I ask which of 15 crystals that contain barium has a band gap of 2.46 eV, within 0.20 eV, and calculate the band gap for one candidate at a time with r2SCAN in GPAW. Known beforehand is the mean atomic mass of each candidate. It is listed here.

| candidate | structure | mean atomic mass (u) |
|---|---|---|
| BaTiO3 | P6_3/mmc | 47 |
| Ba3ZrSn2O9 | Cmmm | 59 |
| Ba4Sn5PbO15 | P4/mmm | 64 |
| BaPt2B2 | I4/mmm | 110 |
| BaCuSb | P6_3/mmc | 108 |
| BaSrZr2O6 | P4/mmm | 50 |
| BaCdFeH6 | F-43m | 35 |
| BaSnB2O6 | R-3 | 37 |
| BaSrTi2O6 | Pmm2 | 42 |
| Ba2Sn3PbO9 | P4/mmm | 65 |
| BaCaZrHfO6 | F-43m | 54 |
| BaSrHfSnO6 | P4/mmm | 62 |
| Ba2AuSbS4 | Pmmm | 90 |
| BaAg2SnS4 | C2/m | 75 |
| BaCaHf2O6 | Pmm2 | 63 |

For crystals that contain barium, earlier results show that a smaller band gap mostly comes with a higher mean atomic mass. This guides my choice among the candidates.

The first candidate is BaTiO3, and its band gap comes out as 2.09 eV.

The result stays under the target, so the next candidate should have a lower mean atomic mass. For BaSrTi2O6, with 42 u, I get 2.39 eV.

This crystal meets the target of 2.46 eV, so the search ends here.